MACE-MPA-0+D3(BJ) calculations in MACE 0.3.16 locate the pressure that gives LuAl2BiO6 (P4/mmm) a lattice parameter c of 3.652 Å, within 0.003 Å. The available runs cover 0, 2.5, 5, 7.5 and 10 GPa and no settings in between.

A first calculation at 0 GPa returns 3.697 Å. The current result is too high, and pressure usually shortens the lattice parameters. The search therefore tries 5 GPa next and obtains 3.665 Å. From the last two runs, a linear estimate gives about 7.0 GPa. The closest setting is 7.5 GPa, and it gives 3.650 Å. That result meets the tolerance, and the search ends after three runs.